One candidate at a time, SCAN calculations in VASP give the minimum direct gap of 10 sheets that contain tellurium, until one reaches 1.5 eV within 0.1 eV.

The mean nearest-neighbour distance of each candidate is known from earlier calculations:

| candidate | mean nearest-neighbour distance (Å) |
|---|---|
| AlGaIn2Te2Se2 | 2.5703 |
| GeSb2Te4 | 2.9859 |
| MoTe2 | 2.7079 |
| AlGaTl2Te2Se2 | 2.5464 |
| InBiTeSe2 | 2.8450 |
| BiAsTeSe2 | 2.7996 |
| GaTe | 2.5440 |
| Sc2Te2Se | 2.7917 |
| Sb2Te2Se | 2.9561 |
| GaBiTeSe2 | 2.7590 |

For sheets that contain tellurium, earlier results show that a larger mean nearest-neighbour distance mostly goes with a smaller minimum direct gap, and the choice of candidates follows this.

First, InBiTeSe2 is calculated: 1.3 eV. To raise the result, GaBiTeSe2 is chosen for its smaller mean nearest-neighbour distance of 2.7590 Å. It gives 0.9 eV. The result for GaBiTeSe2 runs against the rule of thumb and away from the target, showing that more than the mean nearest-neighbour distance counts. The search goes on. Since the value falls short of the target, GaTe follows, with a smaller mean nearest-neighbour distance (2.5440 Å) and a result of 2.1 eV. To lower the result, MoTe2 is chosen for its larger mean nearest-neighbour distance of 2.7079 Å. It gives 1.3 eV. Too low, so we move to a smaller mean nearest-neighbour distance: AlGaIn2Te2Se2, with 2.5703 Å, gives 1.5 eV. This lies within tolerance, so this crystal is the one sought.